At which thickness of a film with (10-10) faces would the net spin moment per atom of CoRh (R-3m) come to 1.290 μB, within 0.005 μB? We answered this with PBEsol runs in SIESTA. The geometries used here came from an earlier relaxation with PBE. Runs were possible only at 3.8, 4.6, 5.3 and 6.1 Å.

We started at 4.6 Å, which gave 1.351 μB. As the value was too high and the direction unclear, we made a second run at 5.3 Å. The result was 1.316 μB. The change was in the right direction but too small, so we went on to 6.1 Å, which gave 1.289 μB. It was within the tolerance, so the search stopped there.